# Finding the strain along [010] under uniaxial stress at which Si13Ge (Cm) reaches a wanted mean nearest-neighbour distance

For Si13Ge (Cm), we ask which strain along [010] under uniaxial stress gives a mean nearest-neighbour distance of 2.3576 Å, with a tolerance of 0.0003 Å, and answer it with PBEsol runs in GPAW 26.7.0. Runs can be performed at -1.6, -0.8, 0, +0.8 and +1.6 %, but not at any intermediate setting.

We start at 0 %, which gives 2.3570 Å.
So far the value is too low. We know that stretching a crystal usually moves its atoms apart, so the search continues with +1.6 % and obtains 2.3586 Å.
By a linear estimate the target lies near +0.60 %. The nearest setting we can use is +0.8 %, which gives 2.3578 Å.
This matches the target of 2.3576 Å within the tolerance, so the search ends.